Selection of a crystal with a required longitudinal speed of sound from crystals that contain gallium

The question addressed here is which of 14 crystals that contain gallium reaches a longitudinal speed of sound of 3.8 km/s, with a tolerance of 0.1 km/s. It is answered by calculating the longitudinal speed of sound with LDA in CP2K 2026.2, candidate by candidate. The table below gives the known mean atomic mass for every candidate.

```
candidate           mean atomic mass (u)
ZnGa2SiAs4 (I-42m)                 66.57
Ga7AsP6 (R3m)                      53.49
AlGa2InSb4 (Pm)                    96.04
GaAlP2 (P-4m2)                     39.66
GaIn3H12 (R-3m)                    26.64
GaN (wurtzite)                     41.87
AlGaInN3 (P3m1)                    42.26
Ga2AsP (R3m)                       61.34
GaIn2As2P (I-4m2)                  80.03
GaInP2 (P3m1)                      61.62
GaIn2Sb3 (I-4m2)                  110.77
Ga4SbAs3 (P-43m)                   78.18
GaInS2 (P4/mmm)                    62.17
GaB3P4 (P-43m)                     28.26
```

In earlier results for crystals that contain gallium, those with a higher mean atomic mass have, for the most part, a lower longitudinal speed of sound. The selection of candidates takes this into account.

For the first candidate, Ga7AsP6, the calculation yields 6.0 km/s. That is too high, so the next candidate has a higher mean atomic mass: GaIn2As2P, at 80.03 u. It gives 4.6 km/s. From the last two results, a linear estimate suggests a mean atomic mass of about 95.20 u. The nearest candidate still available is AlGa2InSb4, with a mean atomic mass of 96.04 u. It returns 4.2 km/s. With the value too high, GaIn2Sb3 is chosen next for its higher mean atomic mass of 110.77 u. The calculation returns 3.8 km/s. This lies within the tolerance around the target of 3.8 km/s, so this crystal is the one sought. The search required four runs.